# Selecting from crystals of space group P-6m2 that contain sulfur by formation energy

Target: a formation energy of -1.870 eV/atom, within 0.060 eV/atom. Candidates: 8 crystals of space group P-6m2 that contain sulfur. Method: PBE in SIESTA, one candidate per run.

Known values of volume per atom from earlier calculations:

```
candidate  volume per atom (Å³)
Y2Se2S                   29.991
La2Se2S                  35.200
Ti4TeS3                  16.576
Rb2HfCdS4                32.121
Na2Be3S4                 20.223
Y2MgS4                   28.305
Na6CS                    22.018
Li6CS                    12.651
```

Earlier results for crystals of space group P-6m2 that contain sulfur show that a larger volume per atom mostly goes with a lower formation energy. This guides the choice. The search begins with Na2Be3S4, which gives -0.916 eV/atom. Too high, so a crystal with a larger volume per atom is tried: Y2Se2S, at 29.991 Å³, which gives -1.824 eV/atom. This is the crystal sought. In total, two runs were made.